# Setting the band gap of Na2LiF3 (P-3m1) by biaxial strain in the (0001) plane

The target is a band gap of 10.978 eV for Na2LiF3 (P-3m1), within 0.020 eV. I varied the biaxial strain in the (0001) plane and calculated each setting with G0W0@PBE in VASP 6.6.1. I took structures that had already been relaxed with PBE. Any run would have to use one of -2, -1, 0, +1 and +2 %.

Starting at 0 %, I got 10.839 eV. The result falls short of the target. One run can't tell me which way to move, so I tried +2 % as well. It came out at 10.609 eV.

Drawing a straight line through the last two points puts the target near -1.2 %. The nearest setting I can use is -1 %. It gives 10.925 eV. Still short of the target, though in the right direction. At -2 % the result is 10.988 eV. That is within the tolerance, so the search stops here.